Among 14 crystals that contain rhenium, we look for one whose formation energy comes to -0.24 eV/atom, allowing 0.04 eV/atom. The formation energy is obtained with vdW-DF-cx in SIESTA, candidate by candidate. Earlier calculations give the volume per atom of each candidate, as listed in the following table.

<table>
<tr><th>candidate</th><th>structure</th><th>volume per atom (Å³)</th></tr>
<tr><td>ReWS4</td><td>P-3m1</td><td>17.3</td></tr>
<tr><td>ReMoS4</td><td>Pm</td><td>17.3</td></tr>
<tr><td>ReMoS4</td><td>Cm</td><td>17.3</td></tr>
<tr><td>PtReTe2Se2</td><td>Pm</td><td>23.1</td></tr>
<tr><td>ReMoSe4</td><td>P-6m2</td><td>20.0</td></tr>
<tr><td>ReWTe4</td><td>P-6m2</td><td>24.9</td></tr>
<tr><td>ReMoTe4</td><td>P-6m2</td><td>25.0</td></tr>
<tr><td>ReMoS4</td><td>R3m</td><td>17.3</td></tr>
<tr><td>TaReWP3</td><td>Cm</td><td>14.7</td></tr>
<tr><td>PtReS4</td><td>P2/m</td><td>17.5</td></tr>
<tr><td>NbReTe3S</td><td>P3m1</td><td>23.7</td></tr>
<tr><td>ReMo2</td><td>Fmmm</td><td>15.3</td></tr>
<tr><td>ReW3S8</td><td>P-6m2</td><td>17.5</td></tr>
<tr><td>Re3SnSe4S4</td><td>Pmm2</td><td>20.5</td></tr>
</table>

Within crystals that contain rhenium, earlier results show the formation energy mostly rising as the volume per atom does, so that a larger volume per atom points to a higher formation energy. This guides the selection. A first calculation, for TaReWP3, yields a formation energy of -0.52 eV/atom. Below the target as it is, this result calls for a crystal with a larger volume per atom. The choice falls on ReWS4, with 17.3 Å³, which gives -0.86 eV/atom. Here the rule of thumb fails, as the value for ReWS4 has moved away from the target. Other factors besides the volume per atom must play a part, and further candidates are needed. Since the value falls short of the target, the search moves to PtReTe2Se2, whose volume per atom of 23.1 Å³ is larger. Its result is 0.01 eV/atom. Drawing a straight line through the last two points, one expects the target at a volume per atom of roughly 21.4 Å³. The nearest remaining crystal is Re3SnSe4S4, with 20.5 Å³, which yields -0.26 eV/atom. Here the target of -0.24 eV/atom is met, and the crystal in question has been found after four runs.